**Setting the density of Ba2TiSnO6 (Fm-3m) by variation of strain along [001] under uniaxial stress**

Calculations (PBEsol, VASP) are used to find at which strain along [001] under uniaxial stress the density of Ba2TiSnO6 (Fm-3m) equals 6.605 g/cm³, to within 0.006 g/cm³. No settings other than -2, -1, 0, +1 and +2 % can be run.

Run 1, at 0 %: 6.673 g/cm³. The value so far is too high. Since stretching a crystal usually lowers its density, the next setting was taken on the side this indicates: +1 %, which gave 6.640 g/cm³.

By a straight line through the two latest results, the target lies at about +2.1 %. The run at +2 %, nearest to it, gives 6.607 g/cm³. The result lies within the tolerance of the target, so the search was ended after three runs.